The target is a formation energy of -0.91 eV/atom for CsGaS2 (C2/c), within 0.02 eV/atom. The setting to vary is share of S replaced by Te. Each run uses PBE in GPAW. The settings at which a calculation may be performed are restricted to 0, 25, 50, 75 and 100 %.

The first run is at 25 %. It gives -0.99 eV/atom. Too low so far. One point cannot show the trend. The next run is at 50 %, and it gives -0.90 eV/atom. The value is close enough to the target. No further runs are needed.